The question is which of 9 crystals of space group Cm that contain selenium has a Young's modulus equal to 45 GPa to within 1 GPa. Candidates are calculated one after another with MACE-MPA-0, using MACE 0.3.16. Earlier calculations give the following values of mean nearest-neighbour distance for the candidates.

```
candidate      mean nearest-neighbour distance (Å)
Zr2Hf2SeS7                                  2.5644
CdCu2SiSeS3                                 2.2762
ZnPb2Se2S                                   2.5698
Ge3TeSeS                                    2.5776
Zn3CdHg2Se6                                 2.5444
TiSn3Se2S6                                  2.5355
Mg5HgTe2Se3S                                2.6210
Cs2Y2Hg2Se3S3                               2.7934
Sn4Se3S5                                    2.6325
```

For crystals of space group Cm that contain selenium, earlier results indicate that mean nearest-neighbour distance and Young's modulus mostly move in opposite directions: a larger mean nearest-neighbour distance goes with a lower Young's modulus. This relation is used to select candidates.

The search begins with Mg5HgTe2Se3S, which gives 41 GPa. Below target. Selecting a smaller mean nearest-neighbour distance: Ge3TeSeS, mean nearest-neighbour distance 2.5776 Å, result 41 GPa. Since the value falls short of the target, the search moves to a smaller mean nearest-neighbour distance. Zn3CdHg2Se6, at 2.5444 Å, gives 45 GPa. The value lies within the tolerance around the target of 45 GPa, so this crystal is the one sought.